For Sr2TiO4 (I4/mmm), the density depends on the biaxial strain in the (110) plane. This search finds the biaxial strain in the (110) plane that gives a density of 4.82 g/cm³, within 0.01 g/cm³. The calculations are done with PBE in VASP. Runs are possible only at the following settings: -2, -1, 0, +1 and +2 %.

A first calculation is made at -2 %. It returns 5.02 g/cm³.

The value so far is too high. Since stretching a crystal usually lowers its density, the next setting is taken from the side this points to. That setting is -1 %. It gives 4.95 g/cm³.

The linear estimate through the two latest points is +0.9 %. Rounded to an available setting, this is +1 %. The calculation there gives 4.82 g/cm³.

This value lies within the tolerance. The search is complete after three runs.